Which of these 13 crystals that contain germanium has a minimum direct gap of 4.1 eV, within 0.1 eV? We find out by running r2SCAN in the unnamed code on one candidate at a time.

Here is the mean atomic mass for all the candidates, known before we begin:

```
candidate,structure,mean atomic mass (u)
Ge4Se7S,C2,72.95
Ag2GeS3,Cc,64.09
Si7Ge,Amm2,33.65
Si2GeN4,I-42d,26.40
In2SiGeO7,Cm,40.21
TiGeO4,Cmmm,30.75
TiZn2GeO6,R3,34.73
GeSn2Te3,P-3m1,115.47
GeO2,P6_422,34.88
Si3Ge,P-4m2,39.22
In2Ge3O6,I4/mmm,49.41
Mg2HfGeSe6,R3,77.36
ZrSi5Ge6,C2,55.62
```

For crystals that contain germanium, earlier results tell us something useful: when the mean atomic mass is higher, the minimum direct gap is mostly smaller. So we let the mean atomic mass steer the search.

We start with Si7Ge, and its minimum direct gap comes out at 0.8 eV. That is too low, so we pick a crystal with a lower mean atomic mass: Si2GeN4, at 26.40 u, which gives 4.0 eV. That matches what we want, so this crystal is our answer.